This search determined the strain along [010] under uniaxial stress at which the volume per atom of WSiGe (Amm2) equalled 14.28 Å³ within 0.02 Å³, using r2SCAN in VASP 6.6.1. Calculations could be carried out only at -1, 0, +1 and +2 %.

At 0 %, the starting point, the result was 14.24 Å³. It was known that stretching a crystal usually gives it more volume. As the value was too low, +1 % was chosen next, and it gave 14.34 Å³. The results for the neighbouring settings 0 % and +1 % lay on either side of 14.28 Å³, and both were outside the tolerance. The closest was 14.24 Å³, obtained with 0 %. Interpolating linearly between the two results gave about +0.4 % for the target.